Which of these 12 crystals that contain gallium has a band gap of 0.839 eV, within 0.100 eV? The band gap is calculated for one candidate at a time with PBEsol in FLEUR. Relaxation of the structures was done separately, with PBE.

For guidance, here is the known mean atomic mass of each candidate.

\begin{tabular}{lrr}
\hline
candidate & structure & mean atomic mass (u) \\
\hline
HfTa2NbGa2Co6 & P3m1 & 93.86 \\
ScGaBi2O6 & R3 & 62.86 \\
ScGaCu2O4 & P-31m & 38.22 \\
AlGaIn2Sb4 & Pmm2 & 101.67 \\
AlGaO3 & R-3 & 28.94 \\
ScGaInN3 & P-3m1 & 45.25 \\
AlGaSbP & R3m & 62.36 \\
YAl2GaN4 & Cmmm & 33.58 \\
GaIn3Sb2As2 & R3m & 100.94 \\
Be2GaN2Cl & P-6m2 & 25.20 \\
Ga2AsN & P3m1 & 57.09 \\
Sc3GaC & Pm-3m & 43.32 \\
\hline
\end{tabular}

Earlier results for crystals that contain gallium show that those with a higher mean atomic mass mostly have a smaller band gap. We use this to choose the next candidate.

1. For ScGaCu2O4, the first candidate, the calculation gives 1.410 eV.
2. Since the result is too high, we turn to Ga2AsN, which has a higher mean atomic mass (57.09 u). It gives 0.000 eV.
3. The linear estimate is a mean atomic mass of about 45.86 u. ScGaInN3, whose mean atomic mass is 45.25 u, comes nearest and gives 0.852 eV.

That matches 0.839 eV within the tolerance, so this is our crystal.